I search for the strain along [001] under uniaxial stress that gives RbKCa2F6 (Fm-3m) a band gap of 7.145 eV (tolerance 0.006 eV), calculating with r2SCAN+D4 in VASP 6.6.1. The geometries come from an earlier relaxation with r2SCAN. I can only run the calculations at 0, +1, +2 and +3 %.

I start at 0 %, which gives 7.220 eV. Result of the first run too high, and that run used the extreme setting at its end of the range. So I can only move one way. +1 % gives 7.181 eV. The linear estimate from the last two runs is about +1.9 %. Nearest setting available: +2 %. Result: 7.141 eV. This is close enough to 7.145 eV, and the search ends.